**Setting the band gap of Cd4As2S (P3m1) through the thickness of a film with (11-20) faces**

For Cd4As2S (P3m1), the thickness of a film with (11-20) faces is sought at which the band gap equals 1.018 eV within a tolerance of 0.070 eV. The calculations use PBEsol in Quantum ESPRESSO. At settings other than 4.4, 6.7, 8.9 and 11.1 Å, no runs could be done.

At 8.9 Å, the first calculation yields 0.871 eV.

The value lies below the target. To establish the direction of change, a further run is made at 11.1 Å, which yields 0.488 eV.

The step was in the wrong direction. Going to the opposite side, at 6.7 Å, gives 1.043 eV.

This result is close enough to the target of 1.018 eV, so the search stops here, after three runs in total.

All runs of this section are collected in the following table in chronological order.

| thickness (Å) | band gap (eV) |
|---|---|
| 8.9 | 0.871 |
| 11.1 | 0.488 |
| 6.7 | 1.043 |